# Thickness of a film with (100) faces required for a target ionisation energy in GaAlAs2 (P-4m2)

At which thickness of a film with (100) faces does the ionisation energy of GaAlAs2 (P-4m2) reach 5.081 eV, within 0.002 eV? Calculations with PBE in VASP 6.6.1 answer this. Runs are available only at 6.1, 10.2, 14.3 and 18.3 Å.

At 10.2 Å, the first result is 5.102 eV.

The value is above the target. To find the direction, a second run is made at 18.3 Å, giving 5.081 eV.

The value is close enough to the target, so no further run is needed. The search took two runs.